Choosing the pressure for a set lattice parameter a in SiGe (P3m1)

This search looks for the pressure that gives SiGe (P3m1) a lattice parameter a of 3.8560 Å ± 0.0030 Å. The runs are made with PBEsol in GPAW. The available settings are limited to 0, 1, 2 and 4 GPa.

The first run is at 0 GPa and gives 3.9138 Å. So far the value is too high. It is known that pressure usually shortens the lattice parameters. This points to 2 GPa as the next setting. The result is 3.8833 Å. A straight line through the last two runs reaches the target near 3.8 GPa. The nearest available setting is 4 GPa, which gives 3.8556 Å. This lies within the tolerance. The search ends after three runs.